There are 10 crystals of space group Cc to choose from, and the goal is a transverse speed of sound of 3.2 km/s within 0.1 km/s. Candidates are calculated in turn with MACE-MPA-0 in MACE 0.3.16.

The mean atomic mass is already known for every candidate and is listed below.

```
candidate     mean atomic mass (u)
GeSe4C                          67
Mg2HfSiO6                       35
Li2HgSiTeSe3                    76
AlP3O9                          20
Lu4NbAlO10                      61
Na4GeO3                         27
Ti2N2O                          28
YNbMn2O6                        39
HfGeN2O                         59
Si3Ge3N8                        30
```

For crystals of space group Cc, earlier results link a higher mean atomic mass to a lower transverse speed of sound in most cases. This is used to pick the next candidate.

The search begins with AlP3O9, which gives 4.6 km/s. That is too high, so the next pick has a higher mean atomic mass: YNbMn2O6, with 39 u. It gives 2.3 km/s. The straight line through the two most recent results crosses the target at a mean atomic mass of about 32 u. Si3Ge3N8, at 30 u, is the closest candidate left and gives 4.9 km/s. A straight line through the last two results puts the target at a mean atomic mass of about 36 u. Of the remaining candidates, Mg2HfSiO6 comes closest with 35 u, and it gives 3.2 km/s. With this result inside the tolerance, the search is complete after four runs.